# Finding the pressure that gives CaMgF4 (Cmc2_1) a chosen density

At which pressure does CaMgF4 (Cmc2_1) reach a density of 3.241 g/cm³, within 0.030 g/cm³? We answer this with PET-OMat-S+D3(BJ) calculations in UPET 0.3.1. Any run has to use one of 0, 4, 8 and 16 GPa.

The first run, at 16 GPa, gives 3.632 g/cm³.

Next comes 4 GPa, chosen because pressure raises the density and the value so far is too high. This run gives 3.240 g/cm³. Since this falls within the tolerance, no further run is needed.